Goal: find the strain along [010] under uniaxial stress that gives HfSiGe2N4O2 (P1) a minimum direct gap of 2.814 eV, to within 0.010 eV. Method: PBEsol in GPAW 26.7.0. Before these calculations, the structures had been relaxed with PBE. The available settings are -1, 0, +1 and +2 %. No other values can be run.

Starting at 0 % gives 2.754 eV. The result lies below the target. To see which way to move, we run at +2 %. The value there is 2.617 eV.

The last two runs define a straight line. It meets the target at roughly -0.9 %. At -1 %, the nearest setting, we get 2.816 eV. That is close enough to 2.814 eV. We stop here.

The table sums up the runs. The rows follow the order of calculation.

<table>
<tr><th>strain (%)</th><th>minimum direct gap (eV)</th></tr>
<tr><td>0</td><td>2.754</td></tr>
<tr><td>2</td><td>2.617</td></tr>
<tr><td>-1</td><td>2.816</td></tr>
</table>